This search covers 9 silicon-doped crystals. The goal is a substitution energy of 1.36 eV within 0.06 eV, and we calculate candidates one at a time using PBE in GPAW.

Earlier calculations give the change in volume per atom of each candidate, listed below.

| candidate | crystal structure | defect | change in volume (%) |
|---|---|---|---|
| Na2LiGaAs2 | Cmce | Si-doped, cell of 24 atoms | 0.13 |
| AlIn2As3 | I-4m2 | Si-doped, cell of 30 atoms | 0.56 |
| Li2Zn2AsP | R3m | Si-doped, +1.2% biaxial strain in the (0001) plane, cell of 24 atoms | 0.14 |
| Li4Zn4As3P | P-43m | Si-doped, cell of 48 atoms | 0.33 |
| InAs | zinc blende | Si-doped, cell of 32 atoms | −0.30 |
| YAl2Ge2 | P-3m1 | Si-doped, cell of 30 atoms | −0.43 |
| Al10WMo | P312 | Si-doped, cell of 36 atoms | −0.51 |
| VAl3 | I4/mmm | Si-doped, cell of 36 atoms | −0.65 |
| Al5SbAs4 | I-4 | Si-doped, cell of 40 atoms | −1.10 |

In earlier results for silicon-doped crystals, the ones whose change in volume per atom is larger mostly have a substitution energy that is higher, so the change in volume per atom is a useful guide here. The search begins with Si-doped Li2Zn2AsP. Its substitution energy is 1.63 eV. The value lies above the target, and Si-doped Na2LiGaAs2, whose change in volume per atom of 0.13 % is smaller, is tried next. The result is 1.95 eV. The step to Si-doped Na2LiGaAs2 went against expectations and away from the target. The change in volume per atom alone does not decide the outcome, and we continue from here. Being too high, this points towards a smaller change in volume per atom. The candidate Si-doped InAs, with a change in volume per atom of −0.30 %, gives 1.41 eV. That fits the target of 1.36 eV, so this crystal is the answer.